Among 11 films with (001) faces, the aim is one with an ionisation energy of 4.42 eV, within 0.10 eV. Candidates are calculated one after another with LDA in GPAW 26.7.0. Structure relaxation was done earlier, with PBE. For each candidate, the band gap is known from previous calculations:

```
candidate     crystal structure                    film  band gap (eV)
SnO2(001)                rutile                   4.9 Å          0.206
HfO2(001)                P2_1/c                   5.3 Å          3.976
PbS(001)              rock salt                   9.0 Å          0.865
GeO2(001)                  Pa-3                   4.8 Å          1.040
SnF2(001)              P4_12_12                   8.5 Å          3.953
KSbS2(001)                 C2/c                  14.8 Å          1.309
GaSb(001)                  Pa-3                   7.5 Å          0.351
Li2SO4(001)              P2_1/c                   8.0 Å          5.676
GeTe(001)                  Pnma                   8.5 Å          0.675
Si2SnO6(001)               C2/c                  10.2 Å          1.177
ScInN2(001)                   –  9 Å, In at the surface          0.302
```

For films with (001) faces, earlier results show a higher ionisation energy mostly in those with a larger band gap. The search follows this.

1. The search begins with KSbS2(001), whose ionisation energy is 5.01 eV.
2. The result is above the target, so I took GaSb(001), with a smaller band gap of 0.351 eV. It gives 4.47 eV.

So this crystal is the one that was wanted, and no further candidates need to be checked.